The question is at which biaxial strain in the (001) plane the density of LiGaSeS (I2_12_12_1) reaches 3.75 g/cm³, within 0.01 g/cm³. We answer it with HSEsol calculations in the unnamed plane-wave code. For this question, the choice is limited to -1.5, -0.75, 0, +0.75 and +1.5 %, since those are the only settings at which runs are possible.

Starting at +1.5 %, we obtain 3.67 g/cm³. The current value is too low, and stretching a crystal usually lowers its density. This points to +0.75 % as the next setting. The run gives 3.68 g/cm³. Since the last step moved toward the target without reaching it, we go further, to 0 %, and obtain 3.70 g/cm³. The last two runs suggest, by a straight line, a setting of about −1.87 %. At −1.5 %, the closest available, the result is 3.75 g/cm³. That result is close enough to the target, and the search ends.